The task is to find the biaxial strain in the (001) plane that gives W18O49 (P2/m) a mean nearest-neighbour distance of 1.892 Å, to within 0.001 Å. The runs use PBEsol in the unnamed plane-wave code. Calculations are available only at the following settings: -0.75, 0, +0.75 and +1.5 %.

The first run, at 0 %, gives 1.887 Å. The value so far is too low. Since stretching a crystal usually moves its atoms apart, the next run moves to +1.5 %, which gives 1.897 Å. The linear estimate from the last two runs is about +0.75 %. We take +0.75 %, the nearest setting available, and obtain 1.893 Å. With this value inside the tolerance, no further runs are needed.